Searching among crystals that contain gallium for a crystal with a chosen Young's modulus

This search looks among 12 crystals that contain gallium for a Young's modulus of 53.6 GPa within 0.5 GPa. Each candidate is calculated in turn with PBE+D3(BJ) in the unnamed code.

Listed here is formation energy for the candidates, as found in earlier calculations.

\begin{tabular}{lrr}
\hline
candidate & structure & formation energy (eV/atom) \\
\hline
AlGaTeSe & P3m1 & -0.4324 \\
GaS & P6\_3/mmc & -0.7359 \\
YGaN2 & P-4m2 & -0.8531 \\
GaInSe2 & R3m & -0.4959 \\
GaInS2 & P-6m2 & -0.6416 \\
Al3GaTeSe3 & Cm & -0.5465 \\
GaIn2Se3 & P1 & -0.4998 \\
GaSe & R3m & -0.5616 \\
Ga2In2TeSe3 & Cm & -0.4397 \\
GaTlS2 & P-6m2 & -0.4133 \\
Al2GaInTeSe3 & Cm & -0.5179 \\
GaInS2 & P6\_3mc & -0.6339 \\
\hline
\end{tabular}

For crystals that contain gallium, earlier results indicate that Young's modulus mostly falls where formation energy is higher. The search uses this to pick candidates.

The search begins with GaInS2 (P-6m2), which gives 45.5 GPa.

The value lies below the target. A candidate with a lower formation energy is needed. GaS, at -0.7359 eV/atom, gives 53.4 GPa.

The search is complete after two runs, since this crystal meets the target.